Among 9 films that contain palladium, we look for one with a density of states near the Fermi level of 0.54 states/eV per atom, within 0.05 states/eV per atom, calculating the density of states near the Fermi level with WC in SIESTA for one candidate at a time. We start from the mean nearest-neighbour distance values of the candidates, which earlier calculations have already provided.

```
candidate	crystal structure	film	mean nearest-neighbour distance (Å)
PdS2(100)	Pbca	8.3 Å	2.16
PdPtSiGe(100)	Pmn2_1	3.6 Å	2.44
LiPd2Sb(110)	Heusler	11.3 Å	2.67
VPd3(100)	I4/mmm	5.7 Å	2.65
PdPtRh2(110)	–	8 Å, Pt at the surface	2.67
FePdRh2(110)	–	8 Å, Fe at the surface	2.58
TiPdSi2(010)	P2_1/m	7.0 Å	2.43
PdSi(001)	Pnma	15.4 Å	2.44
PdRh(110)	–	8 Å, Pd at the surface	2.65
```

Among films that contain palladium, a larger mean nearest-neighbour distance has mostly gone together with a higher density of states near the Fermi level in earlier results. This trend guides which candidate we try next.

For VPd3(100), the first candidate, we obtain 1.11 states/eV per atom.

The value lies above the target, so we move to PdPtSiGe(100), whose smaller mean nearest-neighbour distance of 2.44 Å should help. It gives 0.56 states/eV per atom.

This is close enough to 0.54 states/eV per atom to satisfy the tolerance, and we take this crystal as the result.